**Tuning the volume per atom of TaMo5 (P2/m) by strain along [010] under uniaxial stress**

To determine the strain along [010] under uniaxial stress that gives TaMo5 (P2/m) a volume per atom of 15.62 Å³ (within 0.01 Å³), I performed calculations with LDA in VASP. Calculations are available only at the following settings: -1.5, 0, +1.5 and +3 %.

The run at +1.5 %, with which I began, gives 15.52 Å³. The search has so far produced a value that is too low. As stretching a crystal usually gives it more volume, the setting to try next is +3 %. Its result is 15.62 Å³. This lies within the tolerance of the target, so I end the search here, after two runs.